Among 14 crystals that contain tin, a crystal with a volume per atom of 24.74 Å³ within 0.20 Å³ is sought. The candidates are calculated one after another with r2SCAN+D3(BJ) in VASP. For all candidates the mean atomic mass is available beforehand, as given below.

| candidate | structure | mean atomic mass (u) |
|---|---|---|
| TaSnSe2S2 | Pm | 87.0 |
| Hf2Sn2Se5S3 | Pm | 90.5 |
| Pt2Sn2SeS7 | Cm | 77.6 |
| Hf2Sn2SeS7 | P3m1 | 74.8 |
| MoSn3S8 | P-6m2 | 59.0 |
| GeSn3Se8 | P-3m1 | 88.4 |
| SiSn3Se4S4 | P-3m1 | 69.0 |
| TaSn3Se8 | C2/m | 97.4 |
| HfSn4Se10 | P-3m1 | 96.2 |
| CuSn5O6 | P4mm | 62.8 |
| Sn6Se11S | Cm | 89.6 |
| ZrSnTe4 | P2/m | 120.1 |
| TaSnS4 | P2/m | 71.3 |
| CdSnAs2 | R-3m | 95.2 |

For crystals that contain tin, it is known from earlier results that the volume per atom is mostly larger where the mean atomic mass is higher. This relation served as a guide in the search. The first candidate is ZrSnTe4, for which a volume per atom of 32.33 Å³ is obtained. To lower the result, a crystal with a lower mean atomic mass is selected: TaSnSe2S2 (87.0 u). Its calculation yields 23.82 Å³. A straight-line estimate through the latest two results gives a mean atomic mass of about 90.6 u. Of the candidates not yet calculated, Hf2Sn2Se5S3 lies nearest, at 90.5 u, and yields 24.83 Å³. The target of 24.74 Å³ is reached within the tolerance, and the search was completed after three runs with this crystal.